This section describes a search: at which biaxial strain in the (10-10) plane does the band gap of GaAlSb2 (P3m1) come to 0.771 eV, within 0.005 eV? The calculations were done with r2SCAN, using VASP. Structural relaxation was done beforehand with PBEsol. Keep in mind that calculations can be run only at -1.5, -1, -0.5 and 0 %, so the answer has to be one of these settings.

The first run, at 0 %, gives 0.794 eV. Because the first run already sat at the end of the range and came out too high, every remaining setting lies on one side of it. We therefore continued with -1 % and obtained 0.731 eV. A linear estimate from the last two runs puts the target near -0.37 %. We run at -0.5 %, the closest setting available, and get 0.768 eV. This is within the tolerance, so the search ends here.

Below, the same runs are set out in a single table, in the order in which they were carried out.

| strain (%) | band gap (eV) |
|---|---|
| 0 | 0.794 |
| -1 | 0.731 |
| -0.5 | 0.768 |